Screening crystals of space group Pm-3m for a target density

Which of the 10 crystals of space group Pm-3m has a density of 2.8 g/cm³, to within 0.2 g/cm³? The density is calculated for one candidate at a time with PBE in VASP.

The mean atomic mass of each candidate is already known and is listed below.

| candidate | mean atomic mass (u) |
|---|---|
| Rb3NaH | 56.08 |
| NbAl6 | 36.40 |
| Lu3PbF | 150.22 |
| ScAl3F | 28.98 |
| CsGe3Cl | 77.25 |
| MgSe | 51.64 |
| B3N2 | 12.09 |
| ScSn3Se | 96.01 |
| Be3BiAs | 62.19 |
| Ba2Au3 | 173.11 |

The search draws on a trend seen in earlier results for crystals of space group Pm-3m, where a higher mean atomic mass mostly comes with a higher density.

1. The calculation for Be3BiAs, the first candidate, yields a density of 5.0 g/cm³.
2. Too high. The next choice is B3N2, whose mean atomic mass of 12.09 u is lower, and it yields 2.7 g/cm³.

The value is close enough to 2.8 g/cm³, so this is the crystal required.